For ReTeS (R3m), the aim is to find the pressure at which the density becomes 10.45 g/cm³, within 0.04 g/cm³. This was done with PBE+D3(BJ), using VASP. Keep in mind that we can run it at 0, 1.5, 3 and 6 GPa, and at no other setting.

The first run, at 1.5 GPa, gave 9.89 g/cm³. Up to now the value is too low. It is known that pressure raises the density. Following that, the search moves on to 3 GPa, where the result is 10.10 g/cm³. Going by a straight line through the last two points, the target should be reached near 5.5 GPa. The nearest available setting, 6 GPa, gave 10.44 g/cm³. That meets the target within the tolerance, so there was no need to go further. In all, the search used three runs.

The runs described so far are listed below in the order they were made.

| pressure (GPa) | density (g/cm³) |
|---|---|
| 1.5 | 9.89 |
| 3 | 10.10 |
| 6 | 10.44 |